## A wanted density among crystals of four elements

We look for a density of 5.5 g/cm³, within 0.1 g/cm³, among 9 crystals of four elements. Each candidate is calculated in turn with SevenNet-0 in SevenNet.

Each candidate's mean atomic mass is known beforehand:

| candidate | structure | mean atomic mass (u) |
|---|---|---|
| Cs2LiCoF6 | R-3m | 45 |
| Li2CuHgSb2 | P3m1 | 87 |
| BaCaNb2O6 | Amm2 | 46 |
| Si3GeSnC3 | R3m | 39 |
| Ba2LaNbO6 | C2/m | 60 |
| ZrTi2Pb3O9 | Cmmm | 64 |
| LaYO2F2 | R3m | 50 |
| AlGa4P4N | Cm | 44 |
| Ba3Sc2O5F2 | I4/mmm | 52 |

The choice is guided by a trend seen earlier for crystals of four elements. Those with a higher mean atomic mass mostly show a higher density.

We start with ZrTi2Pb3O9. Its density comes out as 7.9 g/cm³.

That is above the target, so the next candidate has a lower mean atomic mass: Si3GeSnC3, at 39 u. It gives 4.6 g/cm³.

The linear estimate from the last two results is a mean atomic mass of about 46 u. The closest remaining candidate is BaCaNb2O6 (46 u). It gives 5.5 g/cm³.

That matches the target 5.5 g/cm³ within the tolerance, and the search ends after three runs.